### The mean nearest-neighbour distance of SiGe (Cm) as a function of the biaxial strain in the (001) plane

We determine, through calculations with PBE in GPAW, the biaxial strain in the (001) plane at which the mean nearest-neighbour distance of SiGe (Cm) equals 2.425 Å within 0.002 Å. Only the settings -1.6, -0.8, 0, +0.8 and +1.6 % were available for the calculations, and any answer must be drawn from them.

The search opens with a run at 0 %, which gives 2.409 Å. The value so far was too low. Because stretching a crystal usually moves its atoms apart, the next run used +0.8 %, which gave 2.418 Å. Drawing a straight line through the last two results places the target near +1.42 %. The run at +1.6 %, the nearest possible setting, gives 2.424 Å. This lies within the tolerance, so the search ends here.

For reference, the runs discussed so far are gathered below in the sequence in which they were performed.

```json
[
  {"strain (%)": 0, "mean nearest-neighbour distance (Å)": 2.409},
  {"strain (%)": 0.8, "mean nearest-neighbour distance (Å)": 2.418},
  {"strain (%)": 1.6, "mean nearest-neighbour distance (Å)": 2.424}
]
```